# Identification of a crystal of prescribed minimum direct gap among crystals that contain zirconium

Calculations with PBEsol in VASP were performed for one candidate at a time, in order to identify among 12 crystals that contain zirconium one whose minimum direct gap is 0.6 eV, within 0.1 eV.

For each candidate, the formation energy is known from previous calculations and is shown in the table below.

| candidate | formation energy (eV/atom) |
|---|---|
| ZrAg2PbS4 (C2/m) | -0.71 |
| CaLi2ZrS4 (Pc) | -1.64 |
| Zr3HfO8 (Pm) | -3.57 |
| ZrC (R3m) | -0.28 |
| Ba2ZrGeO6 (Amm2) | -2.86 |
| ZrSiO4 (P-6m2) | -3.06 |
| KNaZrN2 (P-4m2) | -0.48 |
| Zr2SN2 (Immm) | -1.78 |
| SrZrO3 (Cmcm) | -3.41 |
| MgZrCdGeO6 (R3) | -2.36 |
| Zr2HfSnS2O6 (Fmm2) | -2.56 |
| ZrHf2GeO8 (C222) | -3.09 |

The selection was guided by earlier results for crystals that contain zirconium, in which a higher formation energy is mostly accompanied by a smaller minimum direct gap.

For MgZrCdGeO6, the first candidate, the calculation gave 3.1 eV. The target having been exceeded, KNaZrN2 was chosen for its higher formation energy of -0.48 eV/atom. Its calculation gave 1.7 eV. As the value exceeded the target, ZrC, whose formation energy is higher at -0.28 eV/atom, was calculated next and gave 0.6 eV. This crystal is thus the one that was looked for, and no further candidates were calculated.